This brief looks for the strain along [100] under uniaxial stress at which Ga2TeS2 (I4_1md) has a uniaxial stress of 1.6 GPa, to within 0.2 GPa. The calculations use PBEsol and are run with VASP. For reference, the available settings are -3, -1.5, +1.5 and +3 %, and no others.

The search starts at +1.5 %, with a result of 0.8 GPa. A value that is too low calls for a change of setting, and more stretching needs more tensile stress. The next choice is +3 %, with a result of 1.6 GPa. This lies within the tolerance, so the search ends after two runs.